For MgCu2SiO4 (P-3m1), which pressure gives a lattice parameter a of 2.880 Å, within 0.003 Å? We answer this with calculations in MACE 0.3.16, using MACE-MPA-0. Runs are possible at 0, 2, 4 and 6 GPa and at no other settings.

The search starts at 0 GPa. The result there is 2.921 Å. The value so far is too high. Since pressure usually shortens the lattice parameters, the next setting to try is 2 GPa, which gives 2.904 Å. Drawing a straight line through the last two results, we expect the target at about 4.8 GPa. The nearest setting we can use is 4 GPa. It gives 2.888 Å. The last step went the right way but not far enough, so the next run is at 6 GPa, further on. It gives 2.873 Å. No available setting meets the tolerance. The neighbouring settings 4 GPa and 6 GPa give results on either side of 2.880 Å, and the closest is 6 GPa, at 2.873 Å. Interpolating linearly between them, the target would be reached at roughly 5.1 GPa.